At which strain along [010] under uniaxial stress does the density of TaGa (Cmmm) reach 12.71 g/cm³? A deviation of 0.01 g/cm³ is allowed. The runs use rSCAN in GPAW. The settings at which a calculation may be performed are restricted to -3, -1.5, 0, +1.5 and +3 %.

The search begins at 0 %. There the value is 12.69 g/cm³.

So far the result was too low. It is known that stretching a crystal usually lowers its density. That pointed to −1.5 % as the next setting. The run gave 12.75 g/cm³.

The search ends without a match. −1.5 % and 0 % are neighbouring settings. Their results bracket 12.71 g/cm³. Both miss the tolerance. 0 % comes closest, with 12.69 g/cm³. Linear interpolation puts the target at about −0.5 %.